# Finding the biaxial strain in the (0001) plane at which La2ScIn9 (P-3m1) reaches a target volume per atom

We look for the biaxial strain in the (0001) plane that brings the volume per atom of La2ScIn9 (P-3m1) to 26.73 Å³ (tolerance 0.04 Å³), using SevenNet-l3i5 in SevenNet. Runs are possible only at 0, +1, +2 and +3 %.

A run at 0 % opens the search with 26.18 Å³. The current result is too low. It is known that stretching a crystal usually gives it more volume. This points to +1 %, which gives 26.45 Å³. The linear estimate from the last two runs is about +2.0 %. We run at +2 %, the closest available setting, and get 26.72 Å³. This meets the target of 26.73 Å³ within the tolerance, and the search stops.

All runs described above appear here in the order of their execution.

```
strain (%)  volume per atom (Å³)
0                          26.18
1                          26.45
2                          26.72
```